We want to find, among 9 crystals that contain carbon, a crystal whose shear modulus is 84 GPa, allowing 4 GPa. The shear modulus is calculated for one candidate after another with PBEsol in Quantum ESPRESSO.

Before choosing, we list the formation energy of each candidate, which earlier calculations have already provided.

```
candidate  structure  formation energy (eV/atom)
B2TeC          I-42d                      0.4409
TaVC2         P4/mmm                     -0.5518
ZrSi3C4         Amm2                     -0.0141
HfTaC2         P-3m1                     -0.4141
Mo3P2C           R32                     -0.4058
TiSiC2        P6_3mc                     -0.1056
SrAl2C2        P-3m1                     -0.1331
MgNi3C         Pm-3m                     -0.1575
VAlC2         P6_3mc                      0.1638
```

Earlier results for crystals that contain carbon show that those with a higher formation energy mostly have a lower shear modulus, and this guides the choice. The first candidate is TaVC2, and its shear modulus comes out as 228 GPa. Too high. The next candidate, VAlC2, has a higher formation energy of 0.1638 eV/atom and gives 61 GPa. The straight line through the two most recent results meets the target at a formation energy near 0.0652 eV/atom. So ZrSi3C4 is next, at -0.0141 eV/atom, and it gives 83 GPa. The search is complete after three runs, since this crystal meets the requirement.